The goal is a uniaxial stress of −1.075 GPa for InAg2Sn (P-6m2), within 0.090 GPa. We vary the strain along [0001] under uniaxial stress and calculate each setting with PET-MAD-S 1.6 in UPET. The workflow accepts only -1.5, -0.75, +0.75 and +1.5 % as settings, so the answer has to come from this list.

We begin with +1.5 %, which gives 0.842 GPa. So far the result is too high. We know that more stretching needs more tensile stress, so the next run uses +0.75 % and gives 0.396 GPa.

Fitting a straight line to the last two runs puts the target near −1.72 %. We take −1.5 %, the closest setting, which yields −1.047 GPa. This lies within the tolerance, so the search stops here after three runs.